Determination of the strain along [0001] under uniaxial stress that sets the volume per atom of ZnSiO3 (R32)

Calculations with MACE-MPA-0 in MACE determine which strain along [0001] under uniaxial stress brings the volume per atom of ZnSiO3 (R32) to 9.13 Å³, within 0.01 Å³. Runs are possible only at the following settings: -3, -2, -1 and 0 %.

A first calculation at 0 % gives 9.18 Å³.
The current value is too high. Since stretching a crystal usually gives it more volume, the next run moves to -2 %, which gives 9.07 Å³.
The last two runs define a straight line that meets the target at about -0.9 %. At -1 %, the nearest setting available, the result is 9.13 Å³.
This meets the target of 9.13 Å³ within the tolerance, and the search is complete after three runs.